For TiN (rock salt), a volume per atom of 9.304 Å³ is wanted, within 0.010 Å³. The biaxial strain in the (110) plane that gives it is found from PBEsol calculations in VASP 6.6.1. Available settings: -0.5, 0, +0.5 and +1 %. No other settings can be run.

At −0.5 %, a first value of 9.239 Å³ is obtained. The present value is too low. The side to search is set by a known relation: stretching a crystal usually gives it more volume. Accordingly 0 % is used. It yields 9.303 Å³. The tolerance is met, so no further runs are needed.